Search for a target effective electron mass among crystals of space group R-3m

The effective electron mass of 9 crystals of space group R-3m is calculated one candidate after another with PBE in FLEUR, until one is within 0.009 mₑ of 0.215 mₑ. All structures used here had previously been relaxed with PBEsol.

From earlier calculations, the band gap of each candidate is known. The values are given in the following table.

```
candidate   band gap (eV)
MgZnSe2               0.4
CsMgCl3               5.1
Y2Al5InN8             0.8
KYS2                  2.3
MgPbSe2               0.7
Rb2KAu3Sb2            1.1
BaSnS2                1.3
YSc2Al2N5             0.4
CdPbSe2               0.4
```

For crystals of space group R-3m, earlier results indicate that the effective electron mass is mostly larger when the band gap is larger. This rule guided the next choice.

The search begins with BaSnS2, which gives 0.285 mₑ. The value exceeds the target. Next is MgZnSe2, whose band gap is smaller, at 0.4 eV. The result is 0.219 mₑ. The search ends here, as this crystal fits the target. In total, two runs were made.